### A scan over the pressure to reach a wanted maximum zone-centre phonon frequency without LO shift for MgMoN2 (P6_3/mmc)

Our aim is a maximum zone-centre phonon frequency without LO shift of 802.5 cm⁻¹ for MgMoN2 (P6_3/mmc), within 3.0 cm⁻¹. The setting to vary is the pressure, and each run is a PBEsol calculation in VASP. Runs can be done at 0, 4, 8, 12 and 16 GPa, but not at any setting in between or beyond.

At 12 GPa, the first result is 820.4 cm⁻¹. That is too high, and one run does not show which way to go, so a second run is made at 4 GPa. It gives 794.9 cm⁻¹. From a straight line through the two latest results, the target should be reached at about 6.4 GPa. Running at 8 GPa, the nearest option, gives 807.9 cm⁻¹. We stop here without a hit. The results for 4 GPa and 8 GPa bracket 802.5 cm⁻¹, and no setting lies between these two. Neither is within the tolerance. The closer one is 8 GPa, giving 807.9 cm⁻¹, and a straight-line estimate puts the target at about 6.3 GPa.